Searching among crystals of space group Fm-3m for a chosen effective electron mass

The task is to find which of 8 crystals of space group Fm-3m has an effective electron mass of 0.206 mₑ, give or take 0.010 mₑ. Each candidate is calculated in turn with TPSS, using VASP.

Earlier calculations already provide the band gap of each candidate, as listed below.

| candidate | band gap (eV) |
|---|---|
| Ca2ScTaO6 | 3.3 |
| ScTaSn2O6 | 1.9 |
| Sr2HfGeO6 | 4.4 |
| ScTaPb2O6 | 2.6 |
| Sr2MgTeO6 | 2.5 |
| ScTaGe2O6 | 1.6 |
| K2PtH6 | 4.4 |
| Cs2CdHgCl6 | 0.7 |

Among crystals of space group Fm-3m, a larger band gap has mostly gone together with a larger effective electron mass in earlier results, and the search makes use of this.

For Ca2ScTaO6, tried first, the effective electron mass is 0.551 mₑ. Too high, so we move to a smaller band gap. The choice is Cs2CdHgCl6, whose band gap is 0.7 eV, and its result is 0.199 mₑ. Cs2CdHgCl6 meets the target with 0.199 mₑ, after two runs.